## Search over pressure for a target minimum direct gap in AsF5 (I4/m)

The question addressed here is what pressure gives AsF5 (I4/m) a minimum direct gap of 6.16 eV, within 0.01 eV. It is answered by a sequence of HSE06@PBE calculations in GPAW. Relaxation of the crystal structures had been carried out beforehand with PBE+D3(BJ). Calculations are available only at the following settings: 0, 0.5, 1, 1.5 and 2 GPa.

The first run, at 0 GPa, gives 6.13 eV. At the extreme setting used first, the value was too low. This leaves only the settings on one side to be tried. The run at 1 GPa gives 6.19 eV.

A straight line through the last two runs reaches the target at about 0.50 GPa. The nearest available setting is 0.5 GPa, which gives 6.16 eV. The deviation from the target is within the tolerance, and the search stops here.